## Search over share of Hf replaced by Nb for a set density of states near the Fermi level of Hf2Au (I4/mmm)

The question is which share of Hf replaced by Nb brings the density of states near the Fermi level of Hf2Au (I4/mmm) to 0.81 states/eV per atom, within 0.02 states/eV per atom. Calculations with PBE in VASP answer it. The available settings are 0, 5.56, 10 and 25 %. No others can be run.

At 10 %, the first result is 0.59 states/eV per atom.

The result lies below the target. With one point, the trend is unknown. The next run, at 0 %, gives 0.49 states/eV per atom.

The linear estimate from the last two runs is about 32.0 %. The closest setting on offer is 25 %. The result is 0.82 states/eV per atom.

The result lies within the tolerance. No further runs are needed.